This search looks for an effective hole mass of 0.52 mₑ, within 0.02 mₑ, among 11 crystals of space group R3m, calculating one candidate at a time with revPBE in SIESTA. Before these calculations, all structures had been relaxed with PBE.

Earlier calculations give the band gap of each candidate:

| candidate | band gap (eV) |
|---|---|
| Al4SbAsP2 | 0.384 |
| CdPbTe2 | 0.992 |
| ZnPbSeS | 1.090 |
| LaSc2In2N5 | 0.914 |
| Sc2AlIn2N5 | 1.758 |
| CdPbS2 | 1.268 |
| YSc2In2N5 | 1.280 |
| CdPbSe2 | 1.037 |
| Al4InSb5 | 0.809 |
| CdPbSeS | 0.782 |
| Zn5TeSe2S2 | 0.529 |

Earlier results for crystals of space group R3m show that a larger band gap mostly goes with a larger effective hole mass. This guides the choice. The search starts with CdPbS2, which gives 1.02 mₑ. Too high, so the search moves to a smaller band gap and takes Al4SbAsP2 (0.384 eV), which yields 0.28 mₑ. A straight line through the last two results puts the target at a band gap of about 0.671 eV. Of the remaining candidates, CdPbSeS comes nearest, at 0.782 eV, and gives 0.53 mₑ. The target is met by CdPbSeS, at 0.53 mₑ, after three runs.